We seek, among 10 crystals that contain cadmium, a crystal whose minimum direct gap is 0.91 eV, to within 0.10 eV. Candidates are calculated one after another with GLLB-SC in GPAW. A separate relaxation with r2SCAN supplied the crystal structures. We know the mean atomic mass of all candidates beforehand. It is given in the table.

```
candidate,mean atomic mass (u)
Mg3CdTeS3 (P3m1),51.1
Zn2CdTe3 (C222_1),104.3
CdO (P4_2/mnm),64.2
Mg3Zn3Cd2S8 (Cmm2),46.9
MgCd3Te2Se2 (P3m1),96.8
Cd3Te2Se (P3m1),111.9
Cd4TeSe2S (P3m1),95.9
ZnCdSeS (Pm),72.2
MgCd2Te3 (Cmc2_1),105.3
MgCdGeSnO6 (R3),42.4
```

Among crystals that contain cadmium, a higher mean atomic mass has in earlier results mostly gone together with a smaller minimum direct gap. The search draws on this tendency. We begin with Zn2CdTe3, which gives 1.66 eV. The next candidate, Cd3Te2Se, has a higher mean atomic mass of 111.9 u, since the last result was too high. It gives 0.83 eV. This lies within the tolerance. This crystal is the one that was sought.